We ask at which pressure the Poisson's ratio of MgAg (CsCl type) reaches 0.328, within 0.002, and answer with PBEsol calculations in VASP 6.6.1. Runs are available at 0, 2.5, 5 and 10 GPa and at no other setting.

At 0 GPa, the first calculation yields 0.309. Because the first run sits at an extreme setting and falls short of the target, every remaining candidate lies on one side of it. The next run uses 2.5 GPa and yields 0.317.

The last two runs define a straight line that hits the target at about 5.9 GPa. We calculate at the nearest available setting, 5 GPa, which gives 0.324. The step helps but not enough. A run further on, at 10 GPa, returns 0.334. Settings 5 GPa and 10 GPa are neighbours, and their results enclose the target of 0.328. Neither result lies within the tolerance, so the search stops without a match. The nearest result belongs to 5 GPa (0.324), and a straight line between the two reaches 0.328 at roughly 7.0 GPa.